Which of 11 elemental crystals has an elastic constant C11 of 110.04 GPa, within 8.00 GPa? To answer this, the elastic constant C11 is computed with PW91, using SIESTA 5.4.2, for one candidate at a time. From earlier calculations, the mean nearest-neighbour distance is known for every candidate. The values are shown below.

| candidate | structure | mean nearest-neighbour distance (Å) |
|---|---|---|
| Ir | fcc | 2.741 |
| Au | bcc | 2.872 |
| Ni | fcc | 2.479 |
| Mn | bcc | 2.423 |
| Co | fcc | 2.487 |
| Zr | P6/mmm | 2.988 |
| Ti | P6/mmm | 2.707 |
| Nb | P6/mmm | 2.677 |
| Ti | fcc | 2.908 |
| Li | bcc | 2.957 |
| Ta | P6/mmm | 2.721 |

The choice is guided by earlier results for elemental crystals, in which a larger mean nearest-neighbour distance was mostly accompanied by a lower elastic constant C11. The search begins with Au, and the calculation gives 156.57 GPa. This is too high, so the next candidate should have a larger mean nearest-neighbour distance: Li, with 2.957 Å. It gives 13.71 GPa. The last two results, joined by a straight line, indicate a mean nearest-neighbour distance of about 2.900 Å. The next candidate is therefore Ti (fcc), whose mean nearest-neighbour distance of 2.908 Å is closest, and the calculation gives 128.24 GPa. The interval from 2.908 Å to 2.957 Å is where, according to the results and the guiding rule, the mean nearest-neighbour distance of the wanted crystal should lie. None of the candidates not yet computed falls inside it, and the search therefore ended without a result. Its closest approach was Ti (fcc), at 128.24 GPa.